In this example, runs with PET-OMat-S in UPET are made at different settings of biaxial strain in the (001) plane until the in-plane stress of InCuSe2 (P-4m2) lies within 0.1 GPa of -1.3 GPa. The admissible settings are -2, -1, +1 and +2 %, and no values between them are computed.

The first run, at +2 %, gives 1.1 GPa. Result so far: too high. Physical basis for the next step: more stretching needs more tensile stress. Next setting: -1 %, giving -0.6 GPa. A linear estimate gives about -2.2 %. The next run uses the nearest available setting, -2 %, and yields -1.2 GPa. This is within the tolerance, so the search ends.

The table that follows summarizes every run above, ordered as performed.

```
strain (%)	in-plane stress (GPa)
2	1.1
-1	-0.6
-2	-1.2
```